Which of 14 crystals that contain lead had a maximum zone-centre phonon frequency without LO shift of 1175.0 cm⁻¹, within 30.0 cm⁻¹? To find out, we calculated the maximum zone-centre phonon frequency without LO shift of one candidate at a time, using MACE-MPA-0 in MACE. We began by looking up the volume per atom of each candidate, which earlier calculations had already provided. These values are collected here.

| candidate | structure | volume per atom (Å³) |
|---|---|---|
| Pb4Bi2O | I4/mmm | 29.993 |
| Ba3Zr2PbO9 | P-3m1 | 15.744 |
| CaTa3Pb2O9 | P4/mmm | 13.422 |
| CdPbTe2O6 | Pm | 16.916 |
| Sr2TiPbO6 | P4/mmm | 13.997 |
| ZrTi2Pb3O9 | P4mm | 14.737 |
| LaInRh2Pb | I4mm | 23.645 |
| BaSnPb2O6 | P4/mmm | 15.991 |
| CsPbF3 | cubic perovskite | 23.656 |
| SrZr3Pb2O9 | Amm2 | 15.127 |
| SnPb3TeSe3 | Cm | 31.623 |
| Sc2SnPbO6 | R3 | 13.485 |
| SiPbB2O6 | R-3 | 10.612 |
| CsPbI2Cl | P4/mmm | 47.575 |

We used a trend seen in earlier results for crystals that contain lead: those with a larger volume per atom mostly had a lower maximum zone-centre phonon frequency without LO shift. This guided which candidate we picked.

The first candidate was Sc2SnPbO6, and its maximum zone-centre phonon frequency without LO shift came out as 614.5 cm⁻¹. The last value was too low, so we looked for a smaller volume per atom. With 10.612 Å³, SiPbB2O6 fit, and it gave 1195.7 cm⁻¹. Since this matched the target of 1175.0 cm⁻¹ closely enough, we had found the crystal we wanted.